I need the biaxial strain in the (0001) plane at which YSc (WC type) has a volume per atom of 29.99 Å³, with a tolerance of 0.10 Å³. To find it I ran SCAN calculations in VASP at several settings. Runs are available only at -2.4, -1.2, 0, +1.2 and +2.4 %.

My first setting was 0 %, which gives 28.94 Å³. Status: the value is too low. From physics, stretching a crystal usually gives it more volume. I therefore ran +2.4 % next, which returned 30.01 Å³. That meets the target within tolerance. I ended the search after two runs. Exactly 29.99 Å³ would need about +2.36 %, interpolated between the runs.